Finding the share of Si replaced by Al that gives NiRuSi2 (Pmn2_1) a chosen lattice parameter a

Using MACE-MPA-0 in MACE 0.3.16, we search for the share of Si replaced by Al at which the lattice parameter a of NiRuSi2 (Pmn2_1) comes to 3.070 Å, allowing a deviation of 0.002 Å. The calculations cover only the settings 0, 6.25, 12.5 and 25 %.

At 0 %, the starting point, the calculation yields 3.094 Å. With the first run at the outermost setting and its value too high, all remaining settings lie on a single side. The calculation therefore continues with 6.25 %, which yields 3.085 Å.

From a linear estimate through the last two points, the target lies at about 16.7 %. At 12.5 %, the closest available setting, the calculation gives 3.076 Å. The previous step moves toward the target but stops short of it. A run further on, at 25 %, returns 3.065 Å. The settings 12.5 % and 25 % are neighbours, and the target 3.070 Å lies between their results, yet neither result falls within the tolerance. The closer of the two is 25 %, with 3.065 Å. A straight line between the two results reaches the target at about 19.3 %.